## A hunt through crystals of three elements for a given effective hole mass

There are 11 crystals of three elements to choose from. We want one with an effective hole mass of 0.34 mₑ, give or take 0.08 mₑ. Each candidate is calculated in turn with r2SCAN in VASP 6.6.1. These calculations start from structures that were already relaxed with rev-vdW-DF2. Earlier calculations give the minimum direct gap of each candidate. The table lists them.

<table>
<tr><th>candidate</th><th>minimum direct gap (eV)</th></tr>
<tr><td>AgPO3 (R3m)</td><td>2.0</td></tr>
<tr><td>Cd2PI (P3m1)</td><td>0.4</td></tr>
<tr><td>GeBi2Te4 (R3m)</td><td>0.4</td></tr>
<tr><td>MgSn5O6 (P4mm)</td><td>1.7</td></tr>
<tr><td>GePbO2 (Cm)</td><td>1.9</td></tr>
<tr><td>PbTiO3 (P4mm)</td><td>2.6</td></tr>
<tr><td>CdSnS2 (R3m)</td><td>1.0</td></tr>
<tr><td>ZrSO (P3m1)</td><td>2.5</td></tr>
<tr><td>Sc4GeTe7 (P-3m1)</td><td>1.2</td></tr>
<tr><td>Ca3SnI8 (P3m1)</td><td>2.5</td></tr>
<tr><td>Sn2SeS (Pmn2_1)</td><td>1.1</td></tr>
</table>

For crystals of three elements, earlier results point one way. When the minimum direct gap is larger, the effective hole mass is mostly larger too. That helps decide which candidate to try.

First up is Sn2SeS, with an effective hole mass of 0.25 mₑ. Too low. Sc4GeTe7 has a larger minimum direct gap, namely 1.2 eV, so it comes next. It gives 0.38 mₑ. That is close enough to 0.34 mₑ. The search among the crystals ends here.